Search over strain along [110] under uniaxial stress for a set Fermi velocity in TiNbRu2 (P4/mmm)

PBEsol calculations in FLEUR are used to find the strain along [110] under uniaxial stress that gives TiNbRu2 (P4/mmm) a Fermi velocity of 3.593 ×10⁵ m/s. A result within 0.005 ×10⁵ m/s counts as a match. No setting other than -2.25, -1.5, -0.75 and 0 % is open for a run.

The first run, at 0 %, gives 3.547 ×10⁵ m/s. The first run sat at the edge of the available settings. It came out too low. Settings on only one side are left to try. The run with -1.5 % gives 3.625 ×10⁵ m/s. The next setting comes from a straight line through the last two runs, which gives about -0.88 %. The nearest available choice is -0.75 %. The run there gives 3.590 ×10⁵ m/s. This lies close enough to the target of 3.593 ×10⁵ m/s. The search stops after three runs.